Runs with r2SCAN in the unnamed plane-wave code are used to find the pressure that brings the density of Si3Ge2SnN8 (Pm) to 5.0 g/cm³, within 0.1 g/cm³. The choice is limited to 0, 5, 10 and 15 GPa, since runs are possible only there.

Starting at 0 GPa, the value is 4.6 g/cm³.
10 GPa comes next and gives 4.8 g/cm³. It was chosen because the value so far is too low and pressure raises the density.
The last step went the right way but not far enough, so the next run is at 15 GPa. It gives 5.0 g/cm³.
This meets the target: at 15 GPa the value is 5.0 g/cm³, found after three runs.